At which pressure does the change in volume per atom of Ba3B2As4 (P2_12_12_1) reach -18.43 %, within 0.90 %? Calculations with PBEsol in the unnamed plane-wave code answer this. Calculations are available only at 2, 4, 6 and 8 GPa.

Starting at 2 GPa gives -6.22 %. With the first run at an extreme setting giving too high a value, the search can continue on one side only. It continues with 4 GPa, which gives -11.23 %. A linear estimate from the last two runs puts the target near 6.9 GPa. The closest setting available is 6 GPa, which gives -15.94 %. Not far enough yet. Continuing to 8 GPa gives -20.50 %. The search ends without a match. Settings 6 GPa and 8 GPa are neighbours whose results bracket -18.43 %, yet both fall outside the tolerance. Closest is 8 GPa, at -20.50 %, and a straight line between the two results meets the target near 7.1 GPa.